The goal is a change in volume per atom of -2.528 %, within 0.200 %, and the candidates are 12 indium-doped crystals that contain oxygen. Calculations with r2SCAN in the unnamed code are done for one candidate at a time. For each candidate, the distance to the site's neighbours has been calculated before. These values are collected in the table below.

```
candidate  crystal structure                                                              defect  mean distance to neighbours (Å)
Ta2O5                   C2/c                                          In-doped, cell of 28 atoms                            2.127
Mg2SiSnO6                 R3                                          In-doped, cell of 40 atoms                            2.130
ScZnAlO4                 R3m  In-doped, −3% biaxial strain in the (0001) plane, cell of 28 atoms                            2.107
ZrSiO4                I4_1/a                                          In-doped, cell of 60 atoms                            2.014
ZnMoO4                  P2/c                                          In-doped, cell of 24 atoms                            2.153
CaSc2O4                 Cmcm                                          In-doped, cell of 42 atoms                            2.281
CaRuO3                P6_322                                          In-doped, cell of 30 atoms                            2.238
Si2N2O                Cmc2_1                                          In-doped, cell of 40 atoms                            2.043
Pb3O4                   Pbam                                          In-doped, cell of 28 atoms                            2.209
ZnSiO3                   R-3                                          In-doped, cell of 40 atoms                            2.101
Zr3GeO8                 Cmmm                                          In-doped, cell of 48 atoms                            2.164
Mg3Zn2O5              I4/mmm                                          In-doped, cell of 50 atoms                            2.179
```

Earlier results for indium-doped crystals that contain oxygen show that those with a larger distance to the site's neighbours mostly have a smaller change in volume per atom. This guides the choice of candidates.

We start with In-doped Si2N2O, which gives 3.025 %.

This is too high, so the next candidate has a larger distance to the site's neighbours: In-doped Pb3O4, whose distance to the site's neighbours is 2.209 Å. It gives -2.528 %.

With this result, the search for a crystal near -2.528 % is complete.